For a set of 12 crystals that contain yttrium, a candidate with a transverse speed of sound of 1.992 km/s, within 0.100 km/s, was sought. The calculations were performed with GPAW and PBE, one candidate at a time.

Below, the mean nearest-neighbour distance known from earlier calculations is tabulated for each of the candidates.

```
candidate        mean nearest-neighbour distance (Å)
YScN2 (P4/mmm)                                  2.36
LaYO3 (P3m1)                                    2.33
YCuS2 (I-42d)                                   2.43
YCu (CsCl type)                                 3.02
YB6 (Pm-3m)                                     1.83
YAs (rock salt)                                 2.91
YPbPTe (P4/mmm)                                 3.05
YZnAlPd (F-43m)                                 2.87
YAg (CsCl type)                                 3.15
YB2 (P6/mmm)                                    2.17
YSc2N3 (Immm)                                   2.27
YInAg (I4mm)                                    3.03
```

For crystals that contain yttrium, earlier results indicate that the transverse speed of sound is mostly lower when the mean nearest-neighbour distance is larger. This relation was applied in selecting the candidates.

A value of 2.370 km/s was obtained for the first candidate, YCu. As the value was too high, YPbPTe was taken next because of its larger mean nearest-neighbour distance of 3.05 Å. A value of 2.294 km/s was obtained. Since the value exceeded the target, YAg, with a larger mean nearest-neighbour distance of 3.15 Å, was calculated next, yielding 2.013 km/s. With this value, the crystal sought was found, and no further candidates were examined.